At which biaxial strain in the (0001) plane does the minimum direct gap of Al2InN3 (P-3m1) reach 2.76 eV, within 0.01 eV? Calculations with PBE in VASP answer this. Runs could be performed at -2, -1, 0, +1 and +2 % and at no other settings.

To begin with, a run at -1 % gives 2.73 eV.

Since the value is too low and a single run gives no direction, a second one follows at -2 %, yielding 2.76 eV. Since this is within the tolerance of the target value, the search was complete after two runs.